Which pressure gives the target maximum atomic spin moment in MnNi (CsCl type)

Which pressure gives MnNi (CsCl type) a maximum atomic spin moment of 3.465 μB, within 0.007 μB? This is found by calculation, with PBEsol in SIESTA 5.4.2. Calculations are limited to 0, 5, 10, 15 and 20 GPa.

Starting at 0 GPa, the value comes out at 3.501 μB.

Since the first run sat at the edge of the available settings and its value was too high, the remaining settings all lie on one side. Of these, 5 GPa is tried next and gives 3.461 μB. This is close enough, and the search ends.